### Finding the pressure that gives Mg2Si (Fm-3m) a wanted shortest interatomic distance

The task: find the pressure at which Mg2Si (Fm-3m) has a shortest interatomic distance of 2.747 Å, to within 0.003 Å. Each run is a PBE calculation in the unnamed plane-wave code. Only the settings -2, -1, 0, 0.9, 3, 4.5, 7, 15, 22.5, 30, 50, 75 and 100 GPa are available for runs.

A first run at 4.5 GPa gives 2.690 Å. Because pressure usually brings the atoms closer together, a value that is too low points to −1 GPa. That run gives 2.773 Å.

A linear estimate from the last two runs points to about 0.72 GPa, so we run at 0.9 GPa, the closest setting, and get 2.741 Å. The results at −1 GPa and 0.9 GPa bracket the target. A run at 0 GPa, between the two, gives 2.756 Å. The target 2.747 Å falls between the results of the neighbouring settings 0 GPa and 0.9 GPa. Both are outside the tolerance, so no setting succeeds. The nearest is 0.9 GPa with 2.741 Å, and a line through both results crosses the target at roughly 0.54 GPa.

For reference, the table gives every run in the order in which it was done.

```
pressure (GPa)	shortest distance (Å)
4.5	2.690
-1	2.773
0.9	2.741
0	2.756
```